# Dependence of the phonon-limited electron mobility at 300 K across the stress of GaBP2 (R3m) on strain along [11-20] under uniaxial stress

A target phonon-limited electron mobility at 300 K across the stress of 274 cm²/(V s) for GaBP2 (R3m), within 20 cm²/(V s), is approached by varying the strain along [11-20] under uniaxial stress, with each run computed using PBEsol in Quantum ESPRESSO. The mobility also draws on other calculations: HSE06 bands from VASP, and GGA electron–phonon couplings from Quantum ESPRESSO. The accessible settings were limited to 0, +1.5, +3 and +4.5 %, and no intermediate values were considered.

The search is started at 0 %, where 504 cm²/(V s) is obtained. The value from the first run at an extreme setting was found to be too high, which left settings on one side only. +1.5 % was taken next and gave 486 cm²/(V s). The previous step brought the value closer to the target without reaching it. Continuing to +4.5 % gives 128 cm²/(V s). The target is estimated at roughly +3.3 % by a straight line through the last two points. The calculation is performed at the nearest available setting, +3 %, giving 285 cm²/(V s). The result falls within the tolerance, and the search was terminated at this point.

The calculations described above are collected below, ordered as they were performed.

```
strain (%)  phonon-limited electron mobility at 300 K across the stress (cm²/(V s))
0                                                                               504
1.5                                                                             486
4.5                                                                             128
3                                                                               285
```